We want to find, among 13 crystals that contain gadolinium, one with an elastic constant C12 of 121.3 GPa (within 4.0 GPa). Each candidate is calculated in turn using SevenNet-l3i5 in SevenNet. Here is the formation energy for each candidate, taken from earlier calculations:

```
candidate   structure  formation energy (eV/atom)
GdGa3O6            R3                       -2.18
GdGaO3            R3c                       -2.62
LaGd2YO6         P3m1                       -3.44
GdInO3          P-3m1                       -2.40
Gd2O3           P-4m2                       -3.27
Gd8Se3SO8       P-3m1                       -3.09
KGdRu2O6       P4/mmm                       -1.61
Gd2MnFeSi2      P-4m2                       -0.60
GdNiRuSi2       I-4m2                       -0.87
GdAgPb       P6_3/mmc                       -0.41
GdYTe2          P-6m2                       -1.38
GdCdHgPt        F-43m                       -0.56
Gd8SeS3O8       P-3m1                       -3.13
```

For crystals that contain gadolinium, earlier results show that those with a higher formation energy mostly have a lower elastic constant C12. That helps decide which candidate to try next. The first candidate is GdNiRuSi2, with an elastic constant C12 of 99.3 GPa. Since the result is too low, I moved to a crystal with a lower formation energy, namely KGdRu2O6 (-1.61 eV/atom), which gives 103.0 GPa. The value is below the target. A crystal with a lower formation energy is needed, so I took GdGa3O6 (formation energy of -2.18 eV/atom), and it gives 147.0 GPa. To sum up the three runs: the results and the search rule point to a formation energy somewhere between -2.18 eV/atom and -1.61 eV/atom for the crystal we want. Looking through the candidates not yet tried, none has a formation energy in that interval. The best result so far remains 103.0 GPa, for KGdRu2O6.